Density of crystals of space group Cmcm that contain hydrogen: screening for a target value

Target: density of 2.880 g/cm³, within 0.200 g/cm³, among 10 crystals of space group Cmcm that contain hydrogen. Method PBEsol, program GPAW 26.7.0, one candidate per run.

For every candidate the mean atomic mass is known beforehand. It is given below.

| candidate | mean atomic mass (u) |
|---|---|
| MgHfH3 | 41.2 |
| SiH4 | 6.4 |
| NaHO | 13.3 |
| MgHgHF3 | 47.1 |
| GeH4 | 15.3 |
| SnH4 | 24.5 |
| MgTiH3 | 15.0 |
| ZrH4 | 19.1 |
| NiHS2 | 31.0 |
| PbH4 | 42.2 |

For crystals of space group Cmcm that contain hydrogen, a higher mean atomic mass has mostly been found together with a higher density in earlier results. The next candidate was selected on this basis.

The search begins with NiHS2, which gives 3.713 g/cm³. Since the result is too high, SnH4 follows, its mean atomic mass being lower at 24.5 u. It gives 4.009 g/cm³. Departure from the rule of thumb at SnH4: the result moved away from the target. More than the mean atomic mass is involved. The search is continued. To bring the value down, GeH4 is calculated (mean atomic mass 15.3 u, lower): 3.237 g/cm³. From a straight line through the latest two points, a mean atomic mass of about 11.0 u is expected. NaHO (13.3 u) is calculated next: 2.129 g/cm³. To raise the value, MgTiH3 is calculated (mean atomic mass 15.0 u, higher): 2.829 g/cm³. This result meets the target of 2.880 g/cm³, so the crystal sought has been found, after five runs.